# Matching a given effective hole mass among crystals of space group Imm2

Which of 13 crystals of space group Imm2 has an effective hole mass of 0.45 mₑ, within 0.03 mₑ? To answer this, the effective hole mass is computed for each candidate in turn, with mBJ in VASP 6.6.1. Before these calculations, the structures had been relaxed with PBE. The minimum direct gap of each candidate, known from earlier calculations, is listed in the following table.

| candidate | minimum direct gap (eV) |
|---|---|
| Al2InAs2P | 1.9 |
| MgZn6O7 | 2.7 |
| Zn3Cd4Te7 | 1.8 |
| Al2Ga3Sb2As3 | 1.1 |
| Al3PN2 | 0.7 |
| HfAl2PbO6 | 4.5 |
| Si3Ge3N8 | 3.4 |
| TaNbN2 | 0.9 |
| AlB2N3 | 4.7 |
| Zn6CdO7 | 2.1 |
| AlGa2As2P | 2.0 |
| Zn4CdSe4S | 2.6 |
| Si2PbC3 | 1.3 |

In selecting candidates, use was made of the observation that crystals of space group Imm2 with a larger minimum direct gap mostly have a larger effective hole mass, according to earlier results. The first calculation, for AlGa2As2P, yields an effective hole mass of 0.27 mₑ. This result is too low, so a crystal with a larger minimum direct gap is taken next: Zn4CdSe4S, with 2.6 eV. It gives 0.44 mₑ. Its value lies within the tolerance, and it is thus the crystal sought.